The goal is a crystal with an effective hole mass of 0.837 mₑ. A deviation of up to 0.100 mₑ is accepted. There are 14 crystals of space group P2_1/m to choose from. We calculate them one by one with PBEsol in GPAW. The table below gives the band gap of every candidate. These values come from earlier calculations.

```
candidate  band gap (eV)
MgSnO2             1.721
AgBi2S3Br          0.580
SiGe               0.401
BaTiAl2O6          1.684
SrSn2O3            1.155
Na5InSe4           1.418
CsGeCl3            3.650
PbTeO3             2.217
SrSnO2             1.702
AlBiS3             1.349
TaVS5              0.508
RbSO2F             4.112
TlPbI2Br           1.604
BaSeS3             0.800
```

Earlier results for crystals of space group P2_1/m show that those with a larger band gap mostly have a larger effective hole mass. This guides the choice of candidate.

For BaSeS3, the first candidate, the effective hole mass is 0.607 mₑ.

The result is too low. We turn to a larger band gap and choose SrSn2O3 (1.155 eV). It yields 0.813 mₑ.

This crystal meets the target of 0.837 mₑ. No more candidates need testing.